**Thickness of a film with (10-10) faces as a control on the mean nearest-neighbour distance of PdPtSi (P-62m)**

Using PET-OMAD-S in UPET 0.3.1, we searched for the thickness of a film with (10-10) faces giving a mean nearest-neighbour distance of 2.4252 Å for PdPtSi (P-62m), to within 0.0010 Å. Runs were possible only at 5.6, 11.1, 16.7 and 22.2 Å.

The first run, at 11.1 Å, gave 2.4163 Å. As the value was too low and the direction unclear, we made a second run at 16.7 Å. The result was 2.4217 Å. The last step went the right way but not far enough, so the next run was at 22.2 Å. It gave 2.4248 Å. This met the target of 2.4252 Å within the tolerance after three runs in total.

The runs described above are summarised below in chronological order.

| thickness (Å) | mean nearest-neighbour distance (Å) |
|---|---|
| 11.1 | 2.4163 |
| 16.7 | 2.4217 |
| 22.2 | 2.4248 |